Which of 12 films with (111) faces has a work function of 5.011 eV, within 0.050 eV? The work function is calculated for one candidate at a time, with PBEsol in VASP 6.6.1. The table below shows the mean nearest-neighbour distance for each candidate. The values come from earlier calculations.

| candidate | crystal structure | film | mean nearest-neighbour distance (Å) |
|---|---|---|---|
| Al3Rh(111) | Cu3Au type | 6.7 Å | 2.656 |
| Au(111) | fcc | 21.2 Å | 2.883 |
| MgZr6Ti(111) | – | 10 Å, Ti at the surface | 2.954 |
| Ni3Cu2Si4(111) | – | 9 Å, Cu at the surface | 2.242 |
| Pr(111) | fcc | 5.2 Å | 3.177 |
| Pd(111) | fcc | 17.9 Å | 2.735 |
| Mg3Pd(111) | Cu3Au type | 7.2 Å | 2.821 |
| Co(111) | fcc | 10.0 Å | 2.413 |
| Fe(111) | fcc | 7.9 Å | 2.400 |
| Co3Au(111) | Cu3Au type | 6.3 Å | 2.443 |
| Fe3Pt(111) | Cu3Au type | 10.6 Å | 2.576 |
| AuSnBi(111) | – | 8 Å, Sn at the surface | 3.003 |

Among films with (111) faces, a larger mean nearest-neighbour distance mostly goes with a smaller work function. This follows from earlier results and guides the search.

First, Fe(111) is calculated. The result is 5.358 eV. This is too high, so the next candidate has a larger mean nearest-neighbour distance: Fe3Pt(111), with 2.576 Å. It gives 5.041 eV. This crystal is the one we looked for. The search ends here.